The question is which share of In replaced by Ga brings the mean nearest-neighbour distance of InN (wurtzite) to 1.940 Å, within 0.005 Å. It is answered by PET-MAD-S 1.6+D3(BJ) calculations carried out with UPET 0.3.1. Runs are available at 0, 16.7, 50, 83.3 and 100 % and at no intermediate or further settings.

The first run, at 0 %, gives 2.153 Å. The first run used a setting at one end of the available range, and the result was too high. Only settings on one side are therefore left, and 50 % was run next. It gave 1.992 Å. Since the value moved toward the target but did not reach it, the next run is at 83.3 %, further in the same direction. It gives 1.953 Å. From the last two runs, a linear estimate gives roughly 94 %. The next run is therefore at 100 %, the nearest possible setting, and gives 1.940 Å. This meets the target within the tolerance. The search stops here, with four runs made in total.

The following table gives every run described above, in the order performed.

\begin{tabular}{lr}
\hline
share replaced (\%) & mean nearest-neighbour distance (Å) \\
\hline
0 & 2.153 \\
50 & 1.992 \\
83.3 & 1.953 \\
100 & 1.940 \\
\hline
\end{tabular}